A search over the biaxial strain in the (001) plane for a target in-plane stress of ScAs (rock salt)

For ScAs (rock salt), I determine with r2SCAN calculations in the unnamed plane-wave code the biaxial strain in the (001) plane at which the in-plane stress comes to 4.3 GPa within 0.5 GPa. The settings available to me were -2, -1, +1 and +2 %, and I have no results in between.

At -2 %, the first calculation yields -5.1 GPa. At this point my result was too low. It is known that more stretching needs more tensile stress, so the next setting I chose was -1 %, and it yielded -2.4 GPa. The last step helped but did not go far enough. A run further on, at +1 %, yields 2.1 GPa. A straight line through the last two runs reaches the target at about +2.0 %. The nearest available setting is +2 %, which gives 4.0 GPa. The result agrees with 4.3 GPa within the tolerance, which concluded the search. In total I made four runs.